Among 10 crystals of space group R3 that contain oxygen, the question is which has a band gap of 1.96 eV, within 0.10 eV. To answer it, candidates are calculated in turn with PBE in Quantum ESPRESSO 7.5. The crystal structures were relaxed beforehand with PBEsol, a different method from the one used for the values here.

The table below lists each candidate with its mean atomic mass, which is known in advance.

<table>
<tr><th>candidate</th><th>mean atomic mass (u)</th></tr>
<tr><td>GaIn2BiO6</td><td>60</td></tr>
<tr><td>SiGeSn2O6</td><td>43</td></tr>
<tr><td>ScAl2Ga5O12</td><td>32</td></tr>
<tr><td>Sc3InO6</td><td>35</td></tr>
<tr><td>ScAlGa2O6</td><td>31</td></tr>
<tr><td>YAl2Ga5O12</td><td>34</td></tr>
<tr><td>ZnSnBi2O6</td><td>70</td></tr>
<tr><td>GaIn3O6</td><td>51</td></tr>
<tr><td>LaAl2Ga5O12</td><td>37</td></tr>
<tr><td>AlFe2SbO6</td><td>36</td></tr>
</table>

To choose among the candidates, we use what earlier results for crystals of space group R3 that contain oxygen show: a higher mean atomic mass mostly comes with a smaller band gap.

We begin with ScAl2Ga5O12. Its band gap comes out as 3.57 eV. The value is too high. A higher mean atomic mass should help, so GaIn3O6 (51 u) is next. Its result is 1.42 eV. Joining the last two results by a straight line, the target falls at a mean atomic mass of roughly 46 u. Among those left, SiGeSn2O6 with 43 u is nearest, and its result is 2.03 eV. This crystal meets the target of 1.96 eV, and the search stops after three runs.